The goal is to find the biaxial strain in the (001) plane at which the mean nearest-neighbour distance of Na2CrNiF7 (Imma) comes to 1.991 Å, give or take 0.001 Å. The tool for this is r2SCAN, run in VASP. The calculations could be run only at -1.5, -1, -0.5 and 0 %.

A first run at 0 % returns 1.994 Å. The value stands too high at this point. Because stretching a crystal usually moves its atoms apart, the right move is clear. The search goes to −1 %. There it finds 1.988 Å. The last two runs define a straight line. It hits the target at roughly −0.50 %. At −0.5 %, the nearest setting, the value is 1.991 Å. This result is close enough to the target of 1.991 Å. The search is over after three runs.